We search 10 crystals of three elements for a crystal whose effective electron mass is 1.84 mₑ to within 0.05 mₑ. Each candidate is calculated separately with rev-vdW-DF2, using VASP 6.6.1. The structures were not relaxed with the method used for these calculations. They come from an earlier relaxation with r2SCAN.

For each candidate, the band gap is available from earlier calculations:

\begin{tabular}{lrr}
\hline
candidate & structure & band gap (eV) \\
\hline
CsAlS2 & C2/c & 3.3 \\
Sc3GaO6 & R3 & 4.3 \\
Zn2SeS & P3m1 & 1.4 \\
Si2GeO6 & C2 & 4.8 \\
Zr3HfSe8 & P1 & 0.6 \\
ZnAu2O4 & I4\_1/a & 1.4 \\
Zn2TeSe & P3m1 & 0.4 \\
Al2BP3 & P3m1 & 1.1 \\
AlIn3N4 & Pm & 0.4 \\
Si9Ge2Sn & Cm & 0.3 \\
\hline
\end{tabular}

For crystals of three elements, earlier results suggest that the effective electron mass is mostly larger where the band gap is larger. We use this as a guide. We start with AlIn3N4, which gives 0.07 mₑ. The result is too low. Going to a larger band gap leads us to Sc3GaO6 (band gap 4.3 eV), with a result of 1.83 mₑ. This matches the target of 1.84 mₑ within the tolerance, so this crystal is the one we were looking for, found after two runs.